## The biaxial strain in its plane required for a chosen band gap in Ge2Bi2Se5 (single layer)

Question: at which biaxial strain in its plane does the band gap of Ge2Bi2Se5 (single layer) reach 0.483 eV, within 0.007 eV? We answer it with calculations using LDA in VASP 6.6.1. The available settings are -0.5, 0, +0.5 and +1 %. There are no runs at any other setting.

Starting point: 0 %, which gives 0.532 eV. Too high, and one run alone gives no direction. At +1 % the result is 0.439 eV. Draw a straight line through the last two points: it hits the target near +0.53 %. We take +0.5 %, the closest setting, and get 0.484 eV. That meets the target of 0.483 eV within the tolerance, which ends the search.

All runs so far, in the sequence in which they were made, are collected below.

```
strain (%)	band gap (eV)
0	0.532
1	0.439
0.5	0.484
```